There are 12 crystals that contain magnesium to choose from. The aim is a minimum optical phonon frequency of 129 cm⁻¹, within 5 cm⁻¹. Candidates are calculated one after the other with rigid-ion Morse in LAMMPS. Earlier calculations give the bulk modulus for every candidate. The following table lists them.

```
candidate          bulk modulus (GPa)
Mg4ZnO5 (C2/m)                  172.3
MgCo3O4 (Amm2)                  106.5
Mg3ZnSi2O8 (R-3m)               185.5
Mg4SiSnO8 (I-4)                  98.7
MgZn4O5 (C2/m)                  185.7
MgCoO2 (R3m)                    119.7
Mg3ZnO4 (Pm-3m)                 172.9
Mg4ZrSiO8 (C2/m)                144.6
MgZnO2 (Pmc2_1)                 133.6
MgCoO2 (R-3m)                   163.7
Mg2Zn3O5 (Cm)                   138.7
MgZn4O5 (I-4m2)                 144.9
```

Earlier results for crystals that contain magnesium show a pattern. Those with a higher bulk modulus mostly have a higher minimum optical phonon frequency. This guides the choice of candidates.

We begin with MgCo3O4 (Amm2). The result is 59 cm⁻¹. The result lies below the target. We therefore turn to a crystal with a higher bulk modulus: MgZn4O5 (I-4m2), at 144.9 GPa. Its value is 93 cm⁻¹. This is too low. The next candidate should have a higher bulk modulus. We take MgCoO2 (R-3m), with a bulk modulus of 163.7 GPa. It gives 186 cm⁻¹. This search closes without a result after three runs. Its guiding rule and the values found so far point to a bulk modulus above 144.9 GPa and below 163.7 GPa. No candidate left untried lies in that window. The best approach was 93 cm⁻¹, for MgZn4O5 (I-4m2).